The question considered is which of 14 crystals that contain titanium reaches a formation energy of −1.813 eV/atom, with a tolerance of 0.060 eV/atom. The formation energy is computed candidate by candidate, with PET-MAD-S 1.6 in UPET. Each candidate's volume per atom has already been calculated. The values are given in the table below.

\begin{tabular}{lrr}
\hline
candidate & structure & volume per atom (Å³) \\
\hline
TiAg4Se2S2 & Fmm2 & 23.52 \\
HfTi3Ge4 & Pmmm & 16.54 \\
Ti3V2Si3 & P6\_3/mcm & 14.33 \\
TiTaCN & R3m & 10.46 \\
Ti5W3Si6Ge2 & Pmm2 & 14.97 \\
TiIrSi2 & Pmn2\_1 & 14.08 \\
Ti3MoC4 & I4/mmm & 10.18 \\
Ti2TaSiC2 & P6\_3mc & 12.31 \\
Hf3Ti4N7 & Immm & 10.53 \\
Hf2Ti3NbN6 & C2/m & 10.50 \\
TiPtSi & half-Heusler & 16.83 \\
Ti2Rh & I4/mcm & 16.25 \\
Ti3NbN4 & P4/mmm & 9.87 \\
TiVGe2 & Pmmm & 15.09 \\
\hline
\end{tabular}

For crystals that contain titanium, earlier results indicate that volume per atom and formation energy mostly rise together. Candidates with a larger volume per atom are therefore expected to have a higher formation energy.

1. For Ti3V2Si3, the first crystal calculated, the formation energy is −0.808 eV/atom.
2. The value is above the target. Next comes a crystal with a smaller volume per atom: Ti3NbN4, at 9.87 Å³. Its result is −1.774 eV/atom.

The search therefore ends with this crystal, having required two runs in total.